Wanted is the pressure at which the density of InNi2Sb (P2_1) comes to 9.076 g/cm³, give or take 0.050 g/cm³. The answer comes from calculations with MACE-MPA-0 in MACE. The available settings are limited to 0, 3, 6, 9 and 12 GPa.

The first run, at 0 GPa, gives 8.749 g/cm³. So far the value is too low. It is known that pressure raises the density. This points to 3 GPa as the next setting. The result is 9.067 g/cm³. The result is close enough to the target. No further runs are needed.